The biaxial strain in the (0001) plane at which SiO2 (P3_121) attains a minimum direct gap of 6.506 eV, within 0.007 eV, is sought through calculations with PBE in CP2K 2026.2. Values exist only at -2.4, -1.2, 0, +1.2 and +2.4 %, with no intermediate settings.

A first calculation at 0 % yields 6.486 eV. The result falls short of the target, and a single run fixes no direction, so a trial at +1.2 % is made, giving 6.439 eV.

The last step went the wrong way, so -1.2 %, on the other side, is next, giving 6.504 eV. The target of 6.506 eV is thus met within the tolerance.